### Choice of strain along [100] under uniaxial stress for a target minimum direct gap of Al2GaInN4 (Pm)

We search for the strain along [100] under uniaxial stress that brings the minimum direct gap of Al2GaInN4 (Pm) to 1.57 eV, within 0.01 eV, using PBEsol calculations in VASP. Only the settings -0.75, 0, +0.75 and +1.5 % are accessible to the calculations.

Starting at 0 %, the result is 1.63 eV. Since the value is too high and one point gives no direction, +1.5 % is tried next, giving 1.52 eV. A linear estimate from the last two runs gives about +0.82 %. The closest setting available is +0.75 %, which yields 1.58 eV. The result meets the target of 1.57 eV within tolerance, so the search stops here, after three runs.